Using PBE+D3(BJ) in SIESTA, the biaxial strain in the (010) plane was adjusted from run to run to bring the mean nearest-neighbour distance of CO2 (Ima2) to 1.3888 Å, within 0.0009 Å. The available settings are limited to -2, -1, 0, +1 and +2 %.

Run 1 is at 0 % and gives 1.3972 Å. The value so far is too high. Since stretching a crystal usually moves its atoms apart, the next run used -1 %, which gave 1.3928 Å. From a linear estimate the target should lie at roughly -1.9 %. The run is made at -2 %, the closest available setting, and returns 1.3886 Å. The value is accepted, being within the tolerance, and the search ends.

All of the runs described above are given in the following table, in the order in which they were made.

| strain (%) | mean nearest-neighbour distance (Å) |
|---|---|
| 0 | 1.3972 |
| -1 | 1.3928 |
| -2 | 1.3886 |